The question considered here is the share of Ge replaced by Si at which Ge (diamond) attains a heat capacity at 300 K of 21.66 J/(K·mol of atoms), with a tolerance of 0.20 J/(K·mol of atoms). Calculations with PBE, carried out in VASP 6.6.1, are used to answer it. Calculations are available only at 0, 12.5, 50, 87.5 and 100 %.

The search begins at 87.5 %, where the result is 20.51 J/(K·mol of atoms). The value is too low, and one run alone does not indicate the direction of change. A second run at 100 % is therefore made, giving 20.09 J/(K·mol of atoms). A linear estimate from the last two runs places the target at about 53 %. The run is made at 50 %, the nearest available setting, and gives 21.76 J/(K·mol of atoms). The value is thus close enough to the target of 21.66 J/(K·mol of atoms), and the search concludes.